Which of 12 single layers that contain sulfur has a minimum direct gap of 1.907 eV, within 0.040 eV? The minimum direct gap is calculated with LDA in VASP, one candidate at a time. Here are the mean nearest-neighbour distances of all candidates, taken from earlier calculations.

```
candidate   mean nearest-neighbour distance (Å)
In3TeSeS                                  2.594
PtSnSeS3                                  2.424
SnBiSbS4                                  2.742
BiSb3S6                                   2.652
InSbTe2S                                  2.813
PbS                                       2.663
GaS                                       2.308
Zr2PtSnS8                                 2.444
Hf2SnSe3S3                                2.537
PtS2                                      2.366
TiSeS                                     2.422
W2Se3S                                    2.451
```

Among single layers that contain sulfur, a larger mean nearest-neighbour distance has mostly gone with a smaller minimum direct gap in earlier results. The search uses this to pick candidates. The first candidate is PtSnSeS3, with a minimum direct gap of 1.570 eV. Below the target. Next is PtS2, with a mean nearest-neighbour distance of 2.366 Å, which is smaller. The calculation gives 1.903 eV. This crystal is the one that was looked for, so the search stops here.